Among 13 crystals that contain tin, we looked for an estimated Vickers hardness of 4.26 GPa to within 0.10 GPa, calculating one candidate at a time with SevenNet-l3i5 in SevenNet.

The table below lists the mean nearest-neighbour distance of each candidate, taken from earlier calculations.

\begin{tabular}{lrr}
\hline
candidate & structure & mean nearest-neighbour distance (Å) \\
\hline
SiGe2Sn3 & P3m1 & 2.609 \\
Si3Ge11Sn2 & Pm & 2.483 \\
Si2Ge3Sn & P3m1 & 2.465 \\
GeSn2N4 & I-42d & 1.952 \\
Si5Ge6Sn & Cm & 2.439 \\
Si3Sn & P-4m2 & 2.453 \\
Ge7Sn3 & Imm2 & 2.547 \\
SiGeSn2 & P-4m2 & 2.619 \\
Si3Sn5 & P3m1 & 2.651 \\
Si2Ge3Sn & Imm2 & 2.461 \\
Si7Sn5 & P3m1 & 2.522 \\
Si6SnC & P-42m & 2.142 \\
GeSn & wurtzite & 2.665 \\
\hline
\end{tabular}

Earlier results had shown that, for crystals that contain tin, the mean nearest-neighbour distance and estimated Vickers hardness mostly move in opposite directions, a larger mean nearest-neighbour distance going with a lower estimated Vickers hardness. This informed the choice. For GeSn2N4, the first candidate, the result was 9.63 GPa. Too high. The next candidate, Si7Sn5, had a larger mean nearest-neighbour distance of 2.522 Å and came out at 3.98 GPa. The last two results, on a straight line, pointed to a mean nearest-neighbour distance of about 2.494 Å. Among those left, Si3Ge11Sn2 (2.483 Å) was nearest. Its result was 3.98 GPa. The value was below the target. We moved to a smaller mean nearest-neighbour distance and took Si3Sn (2.453 Å), which gave 5.01 GPa. The value was above the target. We moved to a larger mean nearest-neighbour distance and took Si2Ge3Sn (P3m1) (2.465 Å), which gave 4.31 GPa. This was the crystal we were looking for, so the search ended after five runs.